Finding the pressure that gives ZrC (rock salt) a chosen maximum zone-centre phonon frequency without LO shift

We want the pressure at which ZrC (rock salt) has a maximum zone-centre phonon frequency without LO shift of 474 cm⁻¹. A deviation of up to 4 cm⁻¹ is acceptable. The calculations use PET-OMAD-S in UPET. Only the settings 0, 4, 8, 12 and 16 GPa are open to us.

The first run, at 0 GPa, gives 399 cm⁻¹. The search starts at the edge of the range of settings. That first value is already too low. So every remaining candidate lies on one side. Next comes 4 GPa. The result is 415 cm⁻¹. A straight line through the last two runs reaches the target at about 18.8 GPa. The nearest available setting is 16 GPa. It gives 474 cm⁻¹. The result is close enough to 474 cm⁻¹. The search is complete after three runs.